## Density of NiPtSiGe (P2_1) as a function of biaxial strain in the (100) plane

The question here is at which biaxial strain in the (100) plane the density of NiPtSiGe (P2_1) comes within 0.01 g/cm³ of 10.50 g/cm³. I answered it with PBEsol calculations in VASP. The answer has to come from runs at 0, +1, +2 and +3 %, as I cannot run at any other setting.

A first calculation at 0 % gives 10.65 g/cm³. The current value is too high. From physics, stretching a crystal usually lowers its density. The next setting is therefore +2 %, and there the value is 10.50 g/cm³. That result lies close enough to the target of 10.50 g/cm³, and the search stops after two runs.